The aim here is to find the pressure at which CoSn3 (Cmce) attains a volume per atom of 19.85 Å³, to within 0.02 Å³. The volume per atom is computed with PBEsol in the unnamed code. It should be kept in mind that the calculations were restricted to 0, 0.3, 0.7 and 1.5 GPa.

We begin at 0 GPa, where the calculation yields 20.17 Å³. The current value is too high, and the physics offers a clear guide here: pressure lowers the volume per atom. Following this, the search turns to 0.7 GPa, where the value is 20.01 Å³. The last two runs, joined by a straight line, point to roughly 1.40 GPa. At 1.5 GPa, the closest setting available, the value is 19.84 Å³. The value falls within the tolerance, and the search stops here, having used three runs.